The aim is to locate the pressure for which Ba2TiSnO6 (P4/mmm) has a minimum direct gap of 4.20 eV, accurate to 0.01 eV, and unnamed-code calculations at the PBE0 level serve this purpose. All crystals were first relaxed at the PBE level, and these structures were then used throughout. Only the settings 0, 3, 6, 9 and 12 GPa are accessible to the calculations, which restricts the comparison to these points.

The opening run is made at 6 GPa and returns 4.28 eV. Being too high, the value calls for a second run to find the direction, and at 12 GPa this yields 4.35 eV.

A linear estimate based on the two latest runs gives roughly -0.9 GPa, and the calculation at the closest available setting, 0 GPa, returns 4.20 eV. As this result falls within the tolerance around the target of 4.20 eV, the search stopped at this point.